**Looking through films with (110) faces for the right ionisation energy**

Which of these 10 films with (110) faces has an ionisation energy of 6.4 eV, within 0.1 eV? We calculate the ionisation energy one candidate at a time with RPBE in VASP. For the geometry, we relied on structures relaxed earlier with PBEsol.

For each candidate, the band gap is known from calculations done before. The values are:

| candidate | crystal structure | film | band gap (eV) |
|---|---|---|---|
| GeS2(110) | I-42d | 9.8 Å | 2.1 |
| Ge2N2O(110) | Cmc2_1 | 19.7 Å | 2.2 |
| Pb5Se4S(110) | I4/mmm | 12.1 Å | 1.0 |
| PbCl2(110) | fluorite | 12.2 Å | 3.4 |
| AlSb(110) | zinc blende | 13.1 Å | 0.7 |
| HfNiSi(110) | half-Heusler | 4.0 Å | 0.2 |
| AlAs(110) | zinc blende | 10.0 Å | 0.8 |
| LiAgCl2(110) | P4/mmm | 10.7 Å | 1.6 |
| GaAs(110) | zinc blende | 10.1 Å | 0.8 |
| Cd3Te2Se(110) | – | 14 Å, Se at the surface | 1.2 |

We lean on earlier results for films with (110) faces, in which a larger band gap mostly goes together with a higher ionisation energy.

Starting with AlSb(110), we get an ionisation energy of 4.8 eV. To bring the value up to the target, we chose a crystal with a larger band gap, namely Ge2N2O(110) at 2.2 eV. The result is 6.5 eV. With that, we have found the crystal we wanted, and no further candidates need checking.